This search determines which of 8 crystals of 5 elements reaches a band gap of 2.8 eV within 0.1 eV. The band gap is obtained with EV93 in VASP 6.6.1, for one candidate per run. Structural relaxation was performed separately, with PBEsol. Each candidate is listed with its mean atomic mass, which does not need to be calculated.

```
candidate     structure  mean atomic mass (u)
Na3Al2AgB2S8         C2                 31.81
Na2AlH4ClO4      P4/nmm                 14.70
Na2InH4ClO4      P4/nmm                 22.02
NaAl2Ag3B2S8         C2                 42.42
Na2ScH4ClO4      P4/nmm                 16.20
Na2BH4ClO4       P4/nmm                 13.36
Na2GaH4ClO4      P4/nmm                 18.27
NaAlAgBS4           I-4                 37.11
```

In earlier results for crystals of 5 elements, crystals with a higher mean atomic mass mostly had a smaller band gap, and this is used to direct the search.

The search begins with Na2GaH4ClO4, which gives 4.9 eV. The value is too high. NaAlAgBS4, with its higher mean atomic mass of 37.11 u, is calculated next and yields 2.9 eV. The result agrees with the target of 2.8 eV within the tolerance. This crystal is therefore the one sought, found after two runs.